Calculations with SevenNet-0 in SevenNet 0.13.0 are used to establish the biaxial strain in the (11-20) plane that gives Mg2PBr (R3m) a mean nearest-neighbour distance of 2.4760 Å, to within 0.0010 Å. No settings other than -3, -2, -1 and 0 % are available for runs.

The search is begun at −2 %, where 2.4817 Å is found.

So far the value is too high. It is known that stretching a crystal usually moves its atoms apart, and the search is therefore moved to −3 %, where 2.4754 Å results.

Agreement with the target within the tolerance is reached, and the search is closed, two runs having been made.